The search described here concerns the share of Al replaced by Sc at which the electronic permittivity of AlN (zinc blende) attains 4.64, allowing a deviation of 0.10. It relies on calculations with PBEsol, run in VASP 6.6.1. Calculations can be performed only at the following settings: 0, 25, 50, 75 and 100 %.

At 50 %, the first run produces a value of 5.97.

The result lies above the target. Since one run alone does not show which way to go, a further calculation follows at 75 %. It yields 6.39.

The value moved away from the target. The direction is therefore reversed, and a run at 25 % produces 5.42.

Since the previous change was in the right direction but too small, the setting is advanced to 0 %, where the result is 4.64.

This agrees with the target within the tolerance, so no further calculation is required.